# Search for a target maximum gap near the Fermi level among aluminium-doped crystals

The aim is to find, among 15 aluminium-doped crystals, one with a maximum gap near the Fermi level of 0.465 eV to within 0.100 eV. Candidates are calculated one after another using r2SCAN in VASP. For each candidate, the distance to the site's neighbours is known from earlier calculations and is given here.

| candidate | crystal structure | defect | mean distance to neighbours (Å) |
|---|---|---|---|
| Y2ScGaN4 | R-3m | Al-doped, cell of 32 atoms | 2.206 |
| Sc3InN4 | C2/m | Al-doped, cell of 32 atoms | 2.165 |
| SrSnO3 | R-3 | Al-doped, cell of 30 atoms | 1.965 |
| InN | wurtzite | Al-doped, cell of 36 atoms | 1.933 |
| ZnSnO3 | R32 | Al-doped, cell of 40 atoms | 1.977 |
| YGa2N3 | P3m1 | Al-doped, cell of 24 atoms | 1.951 |
| Mg3CdO4 | P-4m2 | Al-doped, cell of 32 atoms | 1.799 |
| BN | zinc blende | Al-doped, cell of 54 atoms | 1.747 |
| GaCuSe2 | I-42d | Al-doped, cell of 32 atoms | 2.407 |
| Si5Ge6Sn | P3m1 | Al-doped, cell of 48 atoms | 2.451 |
| ZrPdSn | half-Heusler | Al-doped, cell of 24 atoms | 2.693 |
| Mg2Ge | antifluorite | Al-doped, cell of 48 atoms | 2.657 |
| Si2Ge | C2/m | Al-doped, cell of 24 atoms | 2.429 |
| Ti5SiN8 | I-4 | Al-doped, cell of 28 atoms | 1.866 |
| C | diamond | Al-doped, cell of 54 atoms | 1.780 |

Earlier results for aluminium-doped crystals show that those with a larger distance to the site's neighbours mostly have a smaller maximum gap near the Fermi level, and this guides the choice.

First in line is Al-doped YGa2N3. Its calculated maximum gap near the Fermi level is 1.806 eV.

This is too high, so a crystal with a larger distance to the site's neighbours comes next: Al-doped Y2ScGaN4, whose distance to the site's neighbours is 2.206 Å. It gives 1.215 eV.

According to a linear estimate from the last two results, the target corresponds to a distance to the site's neighbours of about 2.530 Å. The nearest remaining candidate is Al-doped Si5Ge6Sn, at 2.451 Å, which yields 0.328 eV.

A straight line through the last two results places the target at a distance to the site's neighbours of about 2.413 Å. Of the remaining candidates, Al-doped GaCuSe2 comes closest (2.407 Å), and it gives 0.652 eV.

Since the result exceeds the target, the next candidate is Al-doped Si2Ge, with a larger distance to the site's neighbours of 2.429 Å. Its result is 0.467 eV.

This crystal is therefore the one sought, and the search ends.